Using VASP with r2SCAN, a series of runs is made to locate the biaxial strain in the (111) plane at which the volume per atom of AlAs (zinc blende) matches 22.69 Å³ to within 0.03 Å³. The set of permitted settings is limited to -1, -0.5, 0, +0.5 and +1 %, and any run must use one of these.

The search begins at +0.5 %, where the value is 23.04 Å³. It is known that stretching a crystal usually gives it more volume. With the present value too high, the search therefore moves to 0 %, which returns 22.86 Å³.

Fitting a straight line to the last two results puts the target at roughly -0.47 %. The closest setting that can be used is -0.5 %, and it gives 22.69 Å³. The result is within tolerance, which concludes the search.

The following table sets out all of the runs above, in the order in which they were performed.

```
strain (%)  volume per atom (Å³)
0.5                        23.04
0                          22.86
-0.5                       22.69
```